We want to find the thickness of a hydrogen-capped film with (110) faces at which SiC (zinc blende) has an ionisation energy of 4.99 eV, allowing a tolerance of 0.01 eV. The calculations use PBEsol in GPAW 26.7.0. These calculations start from structures that had previously been relaxed with PBE. The calculations are restricted to the following settings: 4.6, 6.2, 7.7 and 9.3 Å.

The first run, at 4.6 Å, gives 5.16 eV. With the first run at the extreme setting and its value too high, there is no room to move outward. The search proceeds with 6.2 Å and obtains 5.07 eV. The change was in the right direction but too small, so we go on to 9.3 Å and obtain 4.99 eV. This is within the tolerance, and the search ends with three runs in total.